Among 12 crystals with the cubic perovskite structure that contain oxygen, one is to be found whose lattice parameter a equals 4.2699 Å within a tolerance of 0.0100 Å. The candidates are calculated one after another, with LAK in VASP 6.6.1. The search is guided by the mean atomic mass, which is known for each candidate and given in the table below.

```
candidate  mean atomic mass (u)
AlGaO3                     28.9
SrPbO3                     68.6
NdRuO3                     58.7
KTaO3                      53.6
SrSnO3                     50.9
CaTiO3                     27.2
BaNbO3                     55.6
KNbO3                      36.0
KBiO3                      59.2
CaZrO3                     35.9
SrTiO3                     36.7
BaTiO3                     46.6
```

For crystals with the cubic perovskite structure that contain oxygen, earlier results indicate that the lattice parameter a is mostly larger where the mean atomic mass is higher. This trend is used in choosing the next candidate.

A first calculation is made for BaNbO3, giving 4.1715 Å.

This is too low, so a crystal with a higher mean atomic mass is taken next: KBiO3, whose mean atomic mass is 59.2 u. It gives 4.2349 Å.

A value below the target calls for a crystal with a higher mean atomic mass. The choice falls on SrPbO3 (68.6 u), which yields 4.2767 Å.

This result is within the tolerance of the target, so the search among the crystals is complete.